Target: density of Zr5CuSn3 (P6_3/mcm) equal to 7.725 g/cm³, tolerance 0.010 g/cm³. Variable: strain along [0001] under uniaxial stress. Method: PBEsol. Program: VASP. Runs are available only at the following settings: -1.5, 0, +1.5 and +3 %.

The initial calculation at 0 % yields 7.867 g/cm³. Because stretching a crystal usually lowers its density, and the value obtained so far is too high, the search moves to +3 %. This run gives 7.722 g/cm³. The search is terminated: the tolerance is satisfied after two runs.